## Search for the biaxial strain in the (001) plane that gives ZrHf2TiS8 (P2/m) the wanted volume per atom

At which biaxial strain in the (001) plane does the volume per atom of ZrHf2TiS8 (P2/m) reach 19.961 Å³, within 0.040 Å³? This was determined with SevenNet-0+D3(BJ) calculations in SevenNet. Only the settings -3, -2, -1 and 0 % were accessible in the calculations.

The first run, at 0 %, gives 20.654 Å³. The value obtained so far is too high. Since stretching a crystal usually gives it more volume, the next run uses -1 %, which gives 20.411 Å³.

A straight line through the last two runs reaches the target at about -2.9 %. The nearest available setting is -3 %, which gives 19.953 Å³. With this value inside the tolerance, the search is complete.